A band gap of 2.1 eV, within 0.2 eV, is the target of this search among 11 crystals of three elements. For each candidate, the band gap is obtained from a separate PBEsol calculation in ABINIT. For each candidate, the formation energy obtained in earlier calculations is shown below.

```
candidate         formation energy (eV/atom)
TiAl2Cu (R3m)                        -0.0823
Sc4GaN5 (C2/m)                       -1.6969
PtAsN (P2_13)                        -0.0401
LiTaO3 (Cmcm)                        -2.6039
Cu2Ag7Sn3 (P3m1)                      0.1384
Ta2CrC3 (Immm)                       -0.3694
Al3Ga2As5 (Imm2)                     -0.3859
TaWC2 (P3m1)                          0.3242
AlB4N5 (R3m)                         -1.1619
LiSi2N3 (Cmc2_1)                     -1.2989
AlInO3 (C2/m)                        -2.2431
```

Candidates are selected using a trend found in earlier results for crystals of three elements: those with a higher formation energy mostly have a smaller band gap. The first candidate is Sc4GaN5, for which a band gap of 0.4 eV is obtained. The last result falls short of the target. A candidate with a lower formation energy is therefore calculated: LiTaO3 (-2.6039 eV/atom), which yields 3.8 eV. From the last two results, a linear estimate points to a formation energy of roughly -2.1504 eV/atom. Among those left, AlInO3 is closest with -2.2431 eV/atom. It returns 2.1 eV. This crystal is therefore accepted as the one looked for, and the search is concluded.